The task is to find, among 10 crystals of three elements, a crystal whose effective hole mass is 2.12 mₑ. A deviation of 0.01 mₑ is allowed. The calculations use r2SCAN in the unnamed plane-wave code, one crystal after another.

The table lists the band gap for each candidate. These values come from earlier calculations.

| candidate | band gap (eV) |
|---|---|
| GaIn5P6 (P3m1) | 0.84 |
| Zn6Se5S (P31m) | 2.02 |
| In3AsP2 (I-4m2) | 0.68 |
| GaAlP2 (P3m1) | 1.89 |
| ZnCd2O3 (Cmc2_1) | 0.35 |
| KLuTe2 (R-3m) | 1.71 |
| GaAlAs2 (P3m1) | 1.30 |
| ScGa3C3 (P6_3/mmc) | 0.62 |
| La3NbO7 (Cmcm) | 3.35 |
| B4AsP3 (R3m) | 1.24 |

Earlier results for crystals of three elements show that those with a larger band gap mostly have a larger effective hole mass. We use this to choose the next candidate. Start with ScGa3C3. Its effective hole mass is 0.36 mₑ. The result lies below the target. So we turn to La3NbO7, which has a larger band gap of 3.35 eV. Its value is 2.12 mₑ. The search ends here, since this crystal is the one we looked for.